We want the pressure that brings the magnetocrystalline anisotropy energy of MnNiSi (P6_3/mmc) to 0.0059 meV/atom, allowing 0.0004 meV/atom either way. Calculations with PBEsol in VASP 6.6.1 settle this. The workflow supports runs at 0, 1.5, 3 and 6 GPa and at no other settings.

At 3 GPa, the first run gives 0.0006 meV/atom.

The value is too low. With a single run we cannot yet tell the direction, so the next run is at 6 GPa, which gives 0.0062 meV/atom.

The run at 6 GPa gives 0.0062 meV/atom, which meets the target. The search took two runs.